The aim is to find the biaxial strain in the (110) plane at which Li2O (antifluorite) has a volume per atom of 7.999 Å³, to within 0.020 Å³. I use r2SCAN in VASP. The settings I can compute are limited to 0, +1.2, +2.4 and +3.6 %.

My first run is at 0 %. It gives 7.931 Å³.

Result so far: too low. It is known that stretching a crystal usually gives it more volume, which points to +1.2 %. That run gives 8.040 Å³.

Outcome: no suitable setting. 0 % and +1.2 % are neighbouring settings whose results enclose 7.999 Å³, but each misses the tolerance. Best of the two is +1.2 % (8.040 Å³). By linear interpolation the target would be met at about +0.7 %.